### Which of the crystals that contain germanium has the wanted band gap

Which of 11 crystals that contain germanium has a band gap of 1.1 eV, within 0.2 eV? To find out, I calculated the band gap for one candidate at a time. I used LDA in ABINIT 10.8.3. The crystal structures had been relaxed with r2SCAN before these calculations.

The following table gives the mean atomic mass of each candidate, which is already known.

```
candidate   structure  mean atomic mass (u)
ZrGe3O8         P-4m2                  36.4
Si2GeSn5           Cm                  90.3
SiGeO4           P321                  27.5
Si3Ge           P-4m2                  39.2
Si7Ge            P3m1                  33.7
W2MoSi3Ge3       I4mm                  85.1
Ge3SnO8          P2/m                  38.7
Mg2Ge            Pnma                  40.4
SiGe4SnN8          Pm                  39.2
Si2GeC5            Cm                  23.6
Ti2GeO6            C2                  29.4
```

Among crystals that contain germanium, a higher mean atomic mass mostly goes with a smaller band gap. This is known from earlier results. It helps us choose the next candidate.

I started with ZrGe3O8. The calculation gives 1.5 eV. This result is too high. So the next candidate should have a higher mean atomic mass. I chose Mg2Ge, with a mean atomic mass of 40.4 u. It gives 0.0 eV. This is too low. The next choice is Ge3SnO8, which has a lower mean atomic mass of 38.7 u. Its result is 1.2 eV. The result lies within the tolerance. This crystal is the answer, found after three runs.